At which strain along [010] under uniaxial stress does the band gap of MgSiAs2O8 (Amm2) reach 2.249 eV, within 0.009 eV? Calculations with LDA in Quantum ESPRESSO answer this. Before these calculations, the structures had been relaxed with another method, r2SCAN. Calculations are available only at the following settings: -2, -1, 0, +1 and +2 %.

The search begins at 0 %, where the result is 2.202 eV. This lies below the target. To learn which way the value moves, we add a run at -2 %, and it gives 2.286 eV. A linear estimate from the last two runs puts the target at about -1.1 %. The nearest setting we can use is -1 %, and it gives 2.245 eV. This lies close enough to the target, and we stop here.